**Tuning the maximum atomic spin moment of FeNiPt (P3m1) through the biaxial strain in the (0001) plane**

The question addressed by these r2SCAN calculations in VASP 6.6.1 is at which biaxial strain in the (0001) plane the maximum atomic spin moment of FeNiPt (P3m1) equals 3.099 μB, within a tolerance of 0.004 μB. All crystals were first relaxed with PBEsol, and the calculations were then performed on the relaxed structures. Runs can be performed at -2, -1, 0, +1 and +2 %, and at no settings in between.

We start at 0 %, where the calculation yields 3.053 μB.

As the result is too low and the direction of change is not yet known, we try +2 % next and obtain 3.098 μB. This meets the target of 3.099 μB within the tolerance, so the search stops after two runs.